Target: a formation energy of -0.9805 eV/atom, within 0.1000 eV/atom. Candidates: 12 crystals that contain niobium. Method: LDA in SIESTA 5.4.2, one calculation at a time. Earlier calculations give the mean nearest-neighbour distance of each candidate:

```
candidate     structure  mean nearest-neighbour distance (Å)
Nb2Bi2Te3Se5         Pm                                 2.67
NbReS4            P-6m2                                 2.41
NbSi2              Fddd                                 2.53
NbPt3Se7S          P3m1                                 2.52
HfNb3O8            Immm                                 2.02
NbMoTe2Se2           Pm                                 2.62
Hf2Nb2MoC5         R-3m                                 2.22
Nb4AsP3              Cc                                 2.52
NbWSi4             C2/m                                 2.62
NbAl5             P-3m1                                 2.78
SrNb2PbO6         Fm-3m                                 2.17
NbSi2            I4/mmm                                 2.66
```

In crystals that contain niobium, the formation energy is mostly higher where the mean nearest-neighbour distance is larger. Earlier results show this, and we use it to choose. For SrNb2PbO6, the first candidate, the calculation gives -2.9727 eV/atom. The last result is too low. So a crystal with a larger mean nearest-neighbour distance is next: NbMoTe2Se2, with 2.62 Å. It gives -0.5476 eV/atom. From the last two results, a straight line gives a mean nearest-neighbour distance of about 2.54 Å. The candidate NbSi2 (Fddd), at 2.53 Å, is nearest. It gives -0.6100 eV/atom. The last result is too high. So a crystal with a smaller mean nearest-neighbour distance is next: NbReS4, with 2.41 Å. It gives -0.9641 eV/atom. That is close enough to -0.9805 eV/atom. This crystal is the answer.